Adjustment of pressure to reach a set volume per atom for K2Te (antifluorite)

The question was at which pressure the volume per atom of K2Te (antifluorite) would be 41.7 Å³, with a tolerance of 0.4 Å³. It was answered by runs with PBEsol in VASP 6.6.1. The runs were restricted to the following settings: 0, 1, 2, 3 and 4 GPa.

The search began at 0 GPa, where the calculation gave 44.3 Å³. The value so far was too high. Since pressure lowers the volume per atom, the next run used 1 GPa, which gave 41.7 Å³. This lay within the tolerance, and no further settings were tried.